Problem: find the pressure for which the mean nearest-neighbour distance of Ge2Sn2TeSe2S (Pm) is 2.6348 Å, within 0.0010 Å. Method: calculations with rev-vdW-DF2, carried out in VASP. Runs are possible at 0, 1.5, 3 and 4.5 GPa and at no other setting.

A first run is made at 0 GPa, and it gives 2.6591 Å. It is known that pressure usually brings the atoms closer together. Since the value so far is too high, this points the search toward 3 GPa, and that setting gives 2.6433 Å. A linear estimate based on the last two runs gives about 4.6 GPa. Running at the nearest setting, 4.5 GPa, yields 2.6352 Å. The search is therefore complete after three runs, with the result within the tolerance.